## Tuning the lattice parameter a of Zr3NbO8 (I4/mmm) by pressure

We searched for the pressure that brings the lattice parameter a of Zr3NbO8 (I4/mmm) to 5.0349 Å within 0.0020 Å, calculating each setting with r2SCAN in the unnamed code. Calculations are available only at 0, 1.5, 3, 4.5 and 6 GPa, so the answer is limited to these settings.

We started at 0 GPa, which gives 5.0630 Å. The value so far is too high, and since pressure usually shortens the lattice parameters, the next run moved to 1.5 GPa, which gave 5.0535 Å. From a straight line through the two latest points, the target should lie at about 4.4 GPa. The closest setting, 4.5 GPa, gives 5.0352 Å. That is close enough to the target, 5.0349 Å, and the search stops here after three runs.